Target: a volume per atom of 13.199 Å³ ± 0.030 Å³ for BaSrCoNiO5 (Pmmm). The setting varied is biaxial strain in the (100) plane, and each run is a SevenNet-l3i5 calculation in SevenNet. The available settings are limited to -4.5, -3, -1.5 and 0 %.

The search begins at 0 %, which yields 13.386 Å³. The current value is too high, and stretching a crystal usually gives it more volume. The search therefore continued with -1.5 %, which produced 13.180 Å³.

That lies close enough to 13.199 Å³, and the search stops after two runs. By interpolation, the value of exactly 13.199 Å³ corresponds to roughly -1.36 %.